For WTe2 (Pmn2_1), I searched for the strain along [010] under uniaxial stress that brings the density to 9.850 g/cm³ ± 0.004 g/cm³. All runs used PBE+D3(BJ) in VASP 6.6.1. Only the settings -2, -1, 0, +1 and +2 % are open to me for calculations.

I began with a run at 0 %, which gave 9.810 g/cm³. The value so far is too low. Since stretching a crystal usually lowers its density, I moved to -2 %, which gave 9.862 g/cm³.

The target lies between the results at -2 % and 0 %, so I ran -1 % next. It gave 9.841 g/cm³. This search stops without a setting that meets the tolerance. The target of 9.850 g/cm³ falls between the results of the adjacent settings -2 % and -1 %, and neither is close enough. The best available is -1 %, which gave 9.841 g/cm³. A linear estimate between them places the target at about -1.4 %.